Calculations with PBEsol in VASP 6.6.1 are used to find the strain along [001] under uniaxial stress at which the band gap of SiO2 (Fddd) comes to 5.540 eV, allowing a deviation of 0.005 eV. Only the settings 0, +1.2, +2.4 and +3.6 % are accessible to calculation.

The search begins at 0 %, where the value obtained is 5.601 eV. The first run used a setting at one end of the available range, and its result was too high. Only settings on one side therefore remain, and the next run uses +1.2 %, which gives 5.576 eV. Drawing a straight line through the two most recent results, one expects the target at roughly +2.9 %. At +2.4 %, the nearest setting to this, the value is 5.543 eV. The deviation from the target is within the tolerance, and the search ends here.

The table below records each run in the sequence in which it was performed.

```
strain (%),band gap (eV)
0,5.601
1.2,5.576
2.4,5.543
```